**Picking one of the crystals that contain iodine by its effective electron mass**

Which crystal should we pick? The candidates are 11 crystals that contain iodine. The goal is an effective electron mass of 0.167 mₑ, within 0.010 mₑ. We compute the effective electron mass of each candidate separately, with WC in SIESTA. We already know the band gap of every candidate from earlier calculations. Here they are.

| candidate | band gap (eV) |
|---|---|
| Na3I2Br (P-3m1) | 3.508 |
| Cs2IBr (Heusler) | 4.192 |
| Zn2AsI (R3m) | 0.321 |
| CuAuI2 (P3m1) | 0.508 |
| CaMgAsI (Pmm2) | 1.120 |
| K3I2Br (P-3m1) | 3.969 |
| CuAg3I4 (P-43m) | 1.293 |
| BaIF (P4/nmm) | 4.079 |
| InTl2I3 (Cmmm) | 0.896 |
| KNaHI (P4mm) | 3.587 |
| K5AuI2O2 (Pbam) | 2.092 |

For crystals that contain iodine, past results show a trend. When the band gap is larger, the effective electron mass is mostly larger as well. We let this guide the search. We begin with CuAuI2. Its calculated effective electron mass is 0.090 mₑ. Since the value is too low, a crystal with a larger band gap is chosen next. This is CuAg3I4, with 1.293 eV, and it gives 0.165 mₑ. This crystal is the one we were looking for.